This section searches for the biaxial strain in the (001) plane at which Li6BrClO2 (P4/mmm) has a mean nearest-neighbour distance of 2.108 Å, within 0.001 Å. The runs use r2SCAN in the unnamed plane-wave code. At present, the runs are limited to -2, -1, 0, +1 and +2 %.

Starting at 0 % gives a value of 2.102 Å.

So far the result is too low, and stretching a crystal usually moves its atoms apart. This points to +1 % as the next setting. It gives 2.108 Å. This is within the tolerance, so the search ends here.